Choosing biaxial strain in the (0001) plane to set the volume per atom of ZnAl2SnO6 (P-3m1)

Using SevenNet-l3i5+D3(BJ) in SevenNet, I look for the biaxial strain in the (0001) plane at which ZnAl2SnO6 (P-3m1) reaches a volume per atom of 11.078 Å³, within 0.007 Å³. Runs are available at -2, -1, 0, +1 and +2 % and at no other settings.

Starting at 0 %, I get 11.172 Å³.

Result so far: too high. It is known that stretching a crystal usually gives it more volume, which points to -2 %. That run gives 11.080 Å³. It matches the target of 11.078 Å³ within the tolerance. Search complete.